The 10 candidates are crystals that contain oxygen, and the aim is a maximum zone-centre phonon frequency without LO shift of 988.64 cm⁻¹ within 20.00 cm⁻¹. Calculations use WC in SIESTA, one candidate per run.

Known mean nearest-neighbour distance of the candidates, from previous calculations:

| candidate | mean nearest-neighbour distance (Å) |
|---|---|
| Ba3SnO (Pm-3m) | 2.9287 |
| Y2AuO4 (I4/mmm) | 2.1777 |
| SnPbO3 (P4mm) | 2.1494 |
| TiO2 (rutile) | 1.9473 |
| LuTaO4 (Cmmm) | 2.0133 |
| Na2PIO8 (P3) | 1.7815 |
| BaCa2PbO (P4/mmm) | 2.7171 |
| SrZrO3 (cubic perovskite) | 2.2389 |
| WO3 (ReO3 type) | 1.9065 |
| ReO3 (ReO3 type) | 1.8805 |

Previous results for crystals that contain oxygen indicate that a larger mean nearest-neighbour distance mostly comes with a lower maximum zone-centre phonon frequency without LO shift. Candidates were chosen with this in mind. First candidate: TiO2. Result: 804.23 cm⁻¹. Too low. Next comes Na2PIO8, whose mean nearest-neighbour distance is smaller (1.7815 Å). Result: 1000.48 cm⁻¹. The target of 988.64 cm⁻¹ is met by this crystal. The search is complete after two runs.